This section looks for one among 13 crystals of space group R3m with a minimum optical phonon frequency of 109 cm⁻¹, within 3 cm⁻¹. Candidates are calculated one at a time with PBE in the unnamed code.

Earlier calculations give the volume per atom for every candidate. They are listed below.

| candidate | volume per atom (Å³) |
|---|---|
| NbBC2 | 10.314 |
| In2CO | 17.126 |
| HgPbTe2 | 42.553 |
| Al2Ga3P5 | 20.882 |
| InAlSb2 | 33.171 |
| AlIn4Sb3N2 | 26.255 |
| InTlP2 | 27.486 |
| In2AsP | 27.988 |
| GaInSbAs | 30.070 |
| Al2Ga3Sb5 | 30.065 |
| YSc2Al2N5 | 10.911 |
| YSc3AlN5 | 11.521 |
| Al2Ga3As5 | 23.624 |

Earlier work on crystals of space group R3m gives a rule. A larger volume per atom mostly means a lower minimum optical phonon frequency. The search follows this rule.

First, Al2Ga3P5 is calculated. The result is 57 cm⁻¹. This falls short of the target. The next crystal, NbBC2, has a smaller volume per atom of 10.314 Å³. Its result is 161 cm⁻¹. A straight line through the last two results puts the target at a volume per atom of about 15.598 Å³. Of the candidates left, In2CO comes nearest, at 17.126 Å³. It gives 73 cm⁻¹. On a straight line through the last two points, the target lies at a volume per atom of about 14.339 Å³. YSc3AlN5, with 11.521 Å³, is nearest among those left. Its result is 109 cm⁻¹. The value is close enough to 109 cm⁻¹. This crystal is therefore the answer.